We want the pressure that brings the maximum atomic spin moment of VMnAs2Br2 (Pm) to 2.85 μB, to within 0.02 μB. Calculations with PBEsol in VASP are used to find it. Runs are limited to 0, 0.5, 1 and 1.5 GPa, and no other setting can be chosen.

Our first setting is 1 GPa. The result is 2.80 μB. The result lies below the target. A second run at 0 GPa is needed to find the direction, and it gives 2.95 μB. Drawing a straight line through the last two results, we expect the target near 0.67 GPa. We run the closest available setting, 0.5 GPa, and get 2.88 μB. The workflow stops here and reports that no setting reaches the target. The target of 2.85 μB lies between the results of the adjacent settings 0.5 GPa and 1 GPa, and neither is within the tolerance. Of the two, 0.5 GPa is closer, giving 2.88 μB. A linear estimate between them suggests about 0.69 GPa.